The aim is the strain along [010] under uniaxial stress at which YAl2N3 (Cmc2_1) has a band gap of 2.236 eV, within 0.006 eV. Runs with PBEsol in Quantum ESPRESSO are used to find it. The available settings are limited to -2, -1, 0, +1 and +2 %.

At 0 %, the first result is 2.188 eV. Since the value is too low and its trend unknown, the next run goes to −2 % and gives 2.117 eV. A straight line through the last two runs reaches the target at about +1.4 %. The nearest available setting, +1 %, gives 2.222 eV. The last step went the right way but not far enough, so the next run is at +2 %. It gives 2.253 eV. No available setting meets the target of 2.236 eV. The results for the neighbouring settings +1 % and +2 % bracket it, but both lie outside the tolerance. +1 % comes closest, at 2.222 eV. A straight line between the two results crosses the target near +1.5 %.